I looked for the biaxial strain in the (001) plane that brings the minimum direct gap of SrSnO3 (Imma) to 1.92 eV, within 0.01 eV, using PBEsol in VASP. Keep in mind that runs are only possible at -4.5, -3, -1.5 and 0 %, so the answer has to be one of those settings.

I started at −4.5 % and got 2.14 eV. That first value was too high, and because it came from the setting at the edge of the range, there's just one direction left to try. −1.5 % came next and gave 2.02 eV. From the last two runs, a linear estimate gives about +1.0 %. The next run is at 0 %, the closest setting available, and it gives 1.92 eV. That's within the tolerance, so the search is done.